# Which biaxial strain in the (0001) plane yields the wanted density in ScInN2 (P3m1)

The goal is the biaxial strain in the (0001) plane at which ScInN2 (P3m1) has a density of 5.014 g/cm³, to within 0.006 g/cm³. Each run uses PBE in SIESTA. Only -1.5, -0.75, 0, +0.75 and +1.5 % are open to calculation.

The first setting tried is 0 %. It yields 5.049 g/cm³. The value so far is too high. Since stretching a crystal usually lowers its density, the next setting is +0.75 %. It gives 5.017 g/cm³. Close enough to the target of 5.014 g/cm³. The search ends after two runs.